### Dependence of the minimum direct gap of Ga3P2N (Cc) on strain along [100] under uniaxial stress

Using HSE06@PBE in GPAW, we search for the strain along [100] under uniaxial stress at which Ga3P2N (Cc) has a minimum direct gap of 1.743 eV, to within 0.010 eV. Structural relaxation had been carried out with PBEsol before the present calculations. Calculations are available only at 0, +1, +2 and +3 %.

The calculation at +1 %, the starting point, gives 1.906 eV.

A single run leaves the direction open, and the value is above the target. We therefore calculate at +2 % as well and obtain 1.829 eV.

From the last two runs, a linear estimate puts the target at about +3.1 %. The closest available setting is +3 %, which gives 1.748 eV.

The target of 1.743 eV is thus met within the tolerance, and the search stops here.

The table below lists every run described above, in chronological order.

| strain (%) | minimum direct gap (eV) |
|---|---|
| 1 | 1.906 |
| 2 | 1.829 |
| 3 | 1.748 |